**The shear modulus of crystals that contain oxygen and the selection of a candidate**

Calculations with SevenNet-l3i5 in SevenNet are used, one candidate at a time, to find which of 16 crystals that contain oxygen has a shear modulus of 16 GPa to within 3 GPa.

Listed in the following table is the formation energy of each candidate, as obtained in earlier calculations.

```
candidate    structure  formation energy (eV/atom)
LaLuAl2O6       P2_1/c                     −3.1378
Sr3MgO           Pm-3m                     −1.0998
HfSiGe2O8           P2                     −2.2702
MgHgGeSnO6          R3                     −1.5446
KBiO2             R-3m                     −1.3135
La3TiAl2O9      P4/mmm                     −3.2607
Sr2HfTiO6         Amm2                     −3.2474
Na2LiRh3O6        C2/m                     −1.1424
SrCaHf2O6         Imm2                     −3.3853
LaScTa2O8           Cm                     −3.1461
ZnIn2O4         spinel                     −1.5199
Y4AsClO4          C2/m                     −2.9487
KLiTa2O6          Cmmm                     −2.6147
ZrNb2Pb3O9          Pm                     −2.0758
YBiSeO2           Cmcm                     −1.9990
Ba2Bi2Se3O2       C2/m                     −1.5163
```

Earlier results for crystals that contain oxygen show that those with a higher formation energy mostly have a lower shear modulus. This guides the choice among the candidates.

First, ZrNb2Pb3O9 is calculated, giving a shear modulus of 49 GPa. With the value too high, Sr3MgO follows, having a higher formation energy of −1.0998 eV/atom. It gives 17 GPa. Sr3MgO meets the target with 17 GPa, after two runs.